The band gap of BaSc2SnO6 (R32) as a function of pressure

In this example, runs with LDA in SIESTA are made at different settings of pressure until the band gap of BaSc2SnO6 (R32) lies within 0.01 eV of 1.19 eV. The structures used here come from an earlier relaxation with PBEsol. Calculations are available only at the following settings: 0, 4, 8, 12 and 16 GPa.

Starting at 12 GPa, the calculation gives 1.24 eV.

The value is too high. To learn which way it moves, a second run is made at 4 GPa, and the result is 1.19 eV. This is within the tolerance, so the search ends.